Objective: find the thickness of a film with (001) faces at which the electron affinity of AlN (rock salt) reaches 1.920 eV, within 0.030 eV. Method: PBE+D4 calculations in CP2K 2026.2. Structural relaxation was done separately, with PBEsol, prior to these calculations. Runs are available only at the following settings: 4, 10.1, 16.2 and 22.2 Å.

Run 1 at 16.2 Å: 1.250 eV. Too low. To establish the direction, the next run is at 22.2 Å, which gives 1.238 eV. The last step went in the wrong direction. The next run is at 4 Å, on the other side. It gives 1.907 eV. The target of 1.920 eV is met at 4 Å, with 1.907 eV.